This section determines, by rev-vdW-DF2 calculations in CP2K, the biaxial strain in the (11-20) plane that brings the strain normal to the plane of IrTe2 (CdI2 type) to -0.552 % within 0.100 %. Runs can be performed at -1.5, -0.75, +0.75 and +1.5 %, and at no other setting.

A first calculation at -0.75 % returns 0.585 %.
Present result: too high. Relevant relation: a crystal that is stretched in a plane usually gets thinner across it. Next setting: +1.5 %. Result at +1.5 %: -1.173 %.
From the last two runs a linear estimate gives about +0.71 %, so the next run is at +0.75 %, the nearest setting to it. It returns -0.582 %.
The tolerance is met, and no further runs are needed. The search took three runs.

The table gives every run in order of execution.

| strain (%) | normal strain (%) |
|---|---|
| -0.75 | 0.585 |
| 1.5 | -1.173 |
| 0.75 | -0.582 |